The aim is to find the pressure at which the volume per atom of Al (fcc) reaches 15.7 Å³, within 0.1 Å³. This is determined by calculations with EAM in LAMMPS. Calculations are available only at the following settings: 0, 4, 8, 12 and 16 GPa.

Starting at 0 GPa, the calculation returns 16.4 Å³. It is known that pressure lowers the volume per atom. As the value was too high, the search moved to 8 GPa, and the result was 15.1 Å³. From a straight line through the two latest runs, the target lies at about 4.3 GPa. The nearest setting available is 4 GPa. It gives 15.7 Å³. This is within the tolerance, and the search was stopped after three runs.